## Which of the crystals that contain gallium meets a target elastic constant C12

Here the question is which of 12 crystals that contain gallium reaches an elastic constant C12 of 57.6 GPa, within 5.0 GPa. We answer it by calculating one candidate after another with MACE-MPA-0 in MACE.

For each candidate, earlier calculations already provide the mean nearest-neighbour distance. The following table summarises these values.

| candidate | structure | mean nearest-neighbour distance (Å) |
|---|---|---|
| LuScGa2O6 | P-3m1 | 2.0015 |
| ZnAlGaSe4 | I-4 | 2.4437 |
| GaP | zinc blende | 2.3848 |
| Ga3InB4O12 | R32 | 1.5154 |
| ScGa3 | Cu3Au type | 2.9177 |
| GaAu2Sn2Sb | P-4m2 | 2.8785 |
| GaNi2Ru | Heusler | 2.5387 |
| GaInN2 | R-3m | 2.2106 |
| GaIn6As7 | R3 | 2.6178 |
| YScGaN3 | P3m1 | 2.2537 |
| Sc3GaO | Pm-3m | 2.3687 |
| Ga2TeS | R-3m | 2.7831 |

Earlier results indicate that, within crystals that contain gallium, the elastic constant C12 is mostly lower where the mean nearest-neighbour distance is larger. This trend guides the selection. The first candidate is GaInN2, and its elastic constant C12 is 136.7 GPa. That is too high, so the next candidate has a larger mean nearest-neighbour distance: Ga2TeS, at 2.7831 Å. It gives 52.1 GPa. From the last two results, a linear estimate places the target at a mean nearest-neighbour distance of about 2.7459 Å. We choose GaIn6As7, whose mean nearest-neighbour distance of 2.6178 Å is nearest, and obtain 38.6 GPa. The result for GaIn6As7 moves away from the target, against the rule of thumb, so the mean nearest-neighbour distance is not all that matters. The search goes on. To raise the result, the next candidate is ZnAlGaSe4, whose mean nearest-neighbour distance of 2.4437 Å is smaller. It gives 28.7 GPa. For ZnAlGaSe4, the value moves the wrong way despite its mean nearest-neighbour distance, which shows the limits of the rule of thumb. The search continues. Since the value is too low, the search moves to YScGaN3, whose mean nearest-neighbour distance is smaller at 2.2537 Å. Its result is 122.7 GPa. A linear estimate calls for a mean nearest-neighbour distance of about 2.3853 Å. The nearest candidate still untried is GaP, at 2.3848 Å, and its result is 60.0 GPa. This crystal is the one the search looks for, so the search ends.